The question is at which biaxial strain in the (001) plane the strain normal to the plane of KTaO3 (cubic perovskite) reaches -0.7 %, within 0.1 %. I answered it with SevenNet-l3i5 calculations in SevenNet 0.13.0. I can only run it at -2, -1, +1 and +2 %.

Starting at -2 %, I got 0.7 %.
The current value is too high. The relevant fact here is that a crystal that is stretched in a plane usually gets thinner across it. Following it, the next setting is -1 %. That run gives 0.4 %.
A straight line through the last two runs reaches the target at about +2.7 %. The nearest available setting is +2 %, which gives -0.7 %.
That result meets the target within the tolerance. No further runs are needed.

The table below lists every run in the order it was done.

| strain (%) | normal strain (%) |
|---|---|
| -2 | 0.7 |
| -1 | 0.4 |
| 2 | -0.7 |